## Matching a required volume per atom within a set of crystals that contain gadolinium

This record covers a search among 11 crystals that contain gadolinium for a volume per atom of 15.46 Å³ within 0.40 Å³. The volume per atom of each candidate was calculated individually, using PBE+U in VASP.

The table below gives the known mean atomic mass for every candidate.

```
candidate     structure  mean atomic mass (u)
RbGdPdO3           C2/m                 66.19
Ca3Gd2Al9           R3m                 48.40
GdDy2NbO7          Cmcm                 62.47
Gd3Si2ClO8         C2/c                 49.38
Gd4Mn3Ga8Sn8     P4/mmm                100.06
Gd3In2As4          Pnnm                111.23
Gd3Si3Ge2         P-62c                 87.66
Gd4Ni2PtC5         C2/m                 83.46
Gd2Mn2O7          Fd-3m                 48.76
Gd3CoGe2           Pnma                112.66
Li2GdCu9         P4/mbm                 61.92
```

Among crystals that contain gadolinium, earlier data showed mean atomic mass and volume per atom mostly rising together: a higher mean atomic mass usually meant a larger volume per atom. Candidates were picked accordingly.

The search started with Gd2Mn2O7, which gave 11.82 Å³. Since the value fell short of the target, RbGdPdO3 was chosen for its higher mean atomic mass of 66.19 u. The result was 16.54 Å³. A straight line through the last two results put the target at a mean atomic mass of about 62.20 u. Of the remaining candidates, GdDy2NbO7 came nearest (62.47 u) and gave 13.65 Å³. The search ended without a match. Based on the results so far and the rule that guided the search, the wanted crystal was expected to have a mean atomic mass between 62.47 u and 66.19 u, but none of the untried candidates fell in that range. The closest result was that of RbGdPdO3, at 16.54 Å³.